For PaYO4 (I4_1/amd), we look for the biaxial strain in the (001) plane at which the density comes to 8.03 g/cm³, allowing a deviation of 0.03 g/cm³. Each run uses MACE-MPA-0+D3(BJ) in MACE. Calculations are available only at the following settings: 0, +1.5, +3 and +4.5 %.

A first calculation at 0 % returns 8.22 g/cm³.

Recall that stretching a crystal usually lowers its density. The value so far being too high, the next run takes +3 %, and the result is 7.86 g/cm³.

Fitting a straight line to the last two results puts the target at roughly +1.6 %. Running at +1.5 %, the nearest setting, gives 8.03 g/cm³.

That value lies close enough to the target of 8.03 g/cm³, and the search stops after three runs.